The share of N replaced by S is sought at which the lattice parameter b of AlGa2N3 (Cm) comes to 3.186 Å (tolerance 0.004 Å). Method: SevenNet-0 in SevenNet 0.13.0. The search is restricted to the settings 0, 5.56, 8.33 and 16.67 %.

The first run, at 8.33 %, gives 3.233 Å. The value exceeds the target. A second run at 5.56 %, to find the direction, gives 3.217 Å. The last two runs, joined by a straight line, point to about 0.2 %. At 0 %, the closest available, the result is 3.185 Å. This matches 3.186 Å within the tolerance. The search ends after three runs.